**Search over pressure for a target Fermi velocity in Al2Cu (I4/mmm)**

Our aim was to locate the pressure at which Al2Cu (I4/mmm) has a Fermi velocity of 10.96 ×10⁵ m/s, allowing a deviation of 0.02 ×10⁵ m/s, and we did this through a series of PBEsol calculations in Quantum ESPRESSO. Only the settings 0, 3, 6, 9 and 12 GPa were available for runs, and no values between them have been computed.

At 0 GPa, the first calculation returned 11.39 ×10⁵ m/s.

Since the first result was too high and had come from a setting at the edge of the range, every remaining candidate lay on a single side of it. The search moved to 3 GPa, and this run gave 11.25 ×10⁵ m/s.

A linear estimate from the latest two points places the target at roughly 9.2 GPa, and the run at the nearest setting, 9 GPa, returned 11.05 ×10⁵ m/s.

Following a straight line through the previous two results, we expected to meet the target at about 11.7 GPa. The closest available setting, 12 GPa, gave 10.96 ×10⁵ m/s.

The result matches the target of 10.96 ×10⁵ m/s within the tolerance, and with four runs made the search was finished.

All of the runs described above appear in the next table, listed in the sequence in which they were made.

```
pressure (GPa)  mean Fermi velocity (×10⁵ m/s)
0                                        11.39
3                                        11.25
9                                        11.05
12                                       10.96
```